Target: an effective electron mass of 0.33 mₑ, within 0.02 mₑ. The candidates are 9 crystals of three elements. We run r2SCAN calculations in the unnamed code, one crystal after another. We did not relax the structures again here. They had already been relaxed with rVV10. We already have band gaps for all candidates from earlier calculations. They are listed below.

\begin{tabular}{lr}
\hline
candidate & band gap (eV) \\
\hline
AlB3N4 (Amm2) & 3.0 \\
AlB3P4 (Amm2) & 0.6 \\
Pb2SO (Pmc2\_1) & 1.1 \\
GeSnS2 (Pmn2\_1) & 1.1 \\
AlBN2 (Amm2) & 3.1 \\
MgSn3O4 (P4mm) & 1.5 \\
B2PN (C2/m) & 1.0 \\
AlB3As4 (Amm2) & 0.6 \\
Y2Ge2Te5 (P-3m1) & 1.0 \\
\hline
\end{tabular}

Among crystals of three elements, a larger band gap mostly goes with a larger effective electron mass. This comes from earlier results. It helps us pick the next candidate.

1. The search begins with Pb2SO, which gives 0.40 mₑ.
2. Above target. The next choice is AlB3P4, with a smaller band gap of 0.6 eV. Its result is 0.32 mₑ.

The result is close enough to the target. So this crystal is the one we wanted.